Which of 10 crystals of space group Pmm2 has a longitudinal speed of sound of 5.5 km/s, within 0.1 km/s? The longitudinal speed of sound is calculated with PET-MAD-S 1.6 in UPET, one candidate at a time. For each candidate the mean nearest-neighbour distance is already known from earlier calculations:

```
candidate    mean nearest-neighbour distance (Å)
Al4BiSb3                                  2.6880
BaNaLi4Si2                                2.7682
Mg2Cd4Te5Se                               2.7766
AlGaAsN                                   2.0955
AlGaPN                                    2.0660
Nb3Al2W3                                  2.6009
AlGaSbN                                   2.1322
Ti2Ta2CN3                                 2.1340
AlBSbAs                                   2.2831
TiTaCu6                                   2.5251
```

Among crystals of space group Pmm2, a larger mean nearest-neighbour distance mostly goes with a lower longitudinal speed of sound, according to earlier results. We use this to choose the next candidate.

For the first candidate, BaNaLi4Si2, the calculation gives 4.8 km/s. Too low. A smaller mean nearest-neighbour distance should help, so the next candidate is Nb3Al2W3, with a mean nearest-neighbour distance of 2.6009 Å. It gives 5.3 km/s. From a straight line through the two latest results, we expect the target near a mean nearest-neighbour distance of 2.5340 Å. The nearest remaining candidate is TiTaCu6, with 2.5251 Å, which gives 4.8 km/s. The rule of thumb fails for TiTaCu6, whose result moved away from the target. So the mean nearest-neighbour distance is not the whole story. We continue the search. To bring the value up, we pick a crystal whose mean nearest-neighbour distance is smaller: Ti2Ta2CN3, at 2.1340 Å. The result is 6.8 km/s. This is too high, so the next candidate should have a larger mean nearest-neighbour distance: AlBSbAs, with 2.2831 Å. It gives 5.5 km/s. With 5.5 km/s, AlBSbAs meets the target. In all, five runs were needed.